This search looks for the pressure that brings the lattice parameter c of ZrTa2NbSi4 (Pmmm) to 7.47 Å (tolerance 0.01 Å). Calculations use PBEsol in VASP. The available settings are limited to 0, 3, 6 and 9 GPa, and the answer must be sought among these.

Starting point 0 GPa, result 7.57 Å. 6 GPa is the next setting to try, since the current value is too high and pressure usually shortens the lattice parameters. It comes out at 7.50 Å. Drawing a straight line through the last two points puts the target near 8.6 GPa. So next is 9 GPa: 7.47 Å. This falls within the tolerance of the target, and the search ends after three runs.